Problem: at which strain along [100] under uniaxial stress does the density of Nb2O5 (P2_1/m) reach 4.888 g/cm³, within 0.005 g/cm³? Calculations with PBE+D3(BJ) in VASP answer this. Only the following settings are available: -2.4, -1.2, 0, +1.2 and +2.4 %.

Run one is made at 0 % and gives 4.922 g/cm³. Here the value is too high. It is known that stretching a crystal usually lowers its density, so +2.4 % is chosen next. The run gives 4.885 g/cm³. Here the result meets the target of 4.888 g/cm³ within the tolerance, and the search is finished. By interpolation, the setting for exactly 4.888 g/cm³ is about +2.21 %.